The search covers 12 crystals that contain platinum, looking for one with a density of 6.28 g/cm³, within 0.40 g/cm³. Each candidate is calculated separately with r2SCAN in VASP. For each candidate, the table below gives its mean atomic mass, which is known beforehand.

```
candidate	structure	mean atomic mass (u)
Cs2PtCl6	Fm-3m	74.84
TaPt2Mo5	P-4m2	131.36
Co3PtRuSi10	Imm2	50.25
Pt2MoSi3	Pmc2_1	95.06
BeAgPt2	Heusler	126.76
HfPt2TeSe3S2	Cm	110.81
Ni3PdPt2Si3	Amm2	84.10
NiPt3	Cu3Au type	160.98
PdPtPI	P3m1	114.84
FeNi2Pt	Pm	92.08
CoPt3Ge4	Pm	116.84
PtSnS4	P-4m2	73.67
```

Earlier results for crystals that contain platinum show that those with a higher mean atomic mass mostly have a higher density. This guides the choice of the next candidate.

The first candidate is HfPt2TeSe3S2, with a density of 7.60 g/cm³. Since the result is too high, the search turns to FeNi2Pt, whose mean atomic mass is lower at 92.08 u. Its result is 12.48 g/cm³. Here the rule of thumb fails: FeNi2Pt takes the result away from the target. Clearly the mean atomic mass is not the whole story, and the search goes on. Since the result is too high, the search turns to Co3PtRuSi10, whose mean atomic mass is lower at 50.25 u. Its result is 6.14 g/cm³. That is close enough to the target to end the search, after three runs, with this crystal.